This section looks for a crystal among 12 films that contain tellurium whose ionisation energy is 4.83 eV, within 0.04 eV. Candidates are calculated one after another with r2SCAN in VASP. From earlier calculations, the candidates have the following values of the mean nearest-neighbour distance.

```
candidate          crystal structure    film  mean nearest-neighbour distance (Å)
CdSiTeC(11-20)                   R3m   7.8 Å                               2.0674
YbTe(001)                  rock salt  15.6 Å                               3.1140
HgCdTe2(11-20)                   R3m   4.7 Å                               2.7627
MgZnCd3Te5(11-20)                R3m   4.5 Å                               2.6981
BaTeO3(001)                   P2_1/m  13.5 Å                               2.0468
ScCuTe2(11-20)                  P3m1   4.2 Å                               2.6167
ZnCd2TeSe2(11-20)               P3m1   6.6 Å                               2.5420
Cs2Te3(110)                   Cmc2_1  20.6 Å                               3.2094
Cd2HgTe2Se(11-20)               P3m1   4.5 Å                               2.6825
ZnTe(110)                zinc blende   4.3 Å                               2.5681
Sn4PbTe4Se(100)               I4/mmm   4.4 Å                               2.9311
Sn3TeSe2(11-20)                P-3m1   4.4 Å                               2.7850
```

Guided by earlier results for films that contain tellurium, the search assumes that a larger mean nearest-neighbour distance mostly means a lower ionisation energy.

First in line is ScCuTe2(11-20), with an ionisation energy of 5.25 eV. The result exceeds the target. Moving to a larger mean nearest-neighbour distance, the next candidate is Sn4PbTe4Se(100) (2.9311 Å), which gives 4.84 eV. This crystal is the one that was looked for, found after two runs.